### Selecting from crystals of space group Cmm2 by formation energy

Among 14 crystals of space group Cmm2, we seek one with a formation energy of -2.508 eV/atom (within 0.100 eV/atom). Candidates are calculated singly, with MACE-MPA-0 in MACE, until one meets this.

For each candidate, the volume per atom is already known from previous calculations. These values are collected below.

```
candidate	volume per atom (Å³)
Ta2W3Mo	16.70
Hf2TiSiO8	10.90
Si5GeSn2	24.18
MnFe7B4	8.95
Zr2SiGeO8	10.96
ZrSn2Pb3O9	14.61
Mg2TaSb3O12	11.65
Ni3Pt5	14.14
SiGeSn2O8	10.62
HfSiGeSnO8	10.63
Zr2GeSnO8	12.22
Si5Sn2Pb	26.06
SrCaZn5Ni5	16.00
ZrHf4Pb5O15	14.70
```

For crystals of space group Cmm2, previous results indicate that the formation energy is mostly higher where the volume per atom is larger. The search makes use of this when choosing the next crystal.

The search begins with ZrSn2Pb3O9, for which the calculation gives -1.880 eV/atom.

The result is above the target. We therefore move to a smaller volume per atom and take Zr2GeSnO8 (12.22 Å³), which gives -2.572 eV/atom.

This crystal is therefore the one we were looking for, and no further candidates need checking.